The goal is the biaxial strain in the (0001) plane that brings the volume per atom of BaPt5 (P6/mmm) to 19.72 Å³, with a tolerance of 0.02 Å³. The runs use PBE in GPAW. The search is limited to the settings -1.5, -1, -0.5 and 0 %.

We start at 0 % and obtain 19.83 Å³.

The current result is too high, and stretching a crystal usually gives it more volume. The next run therefore uses -1 % and yields 19.59 Å³.

A straight line through the last two runs reaches the target at about -0.46 %. The nearest available setting is -0.5 %, which gives 19.71 Å³.

This value falls within the tolerance, and the search concludes.

The table below gives each run in turn, in the order in which it was made.

| strain (%) | volume per atom (Å³) |
|---|---|
| 0 | 19.83 |
| -1 | 19.59 |
| -0.5 | 19.71 |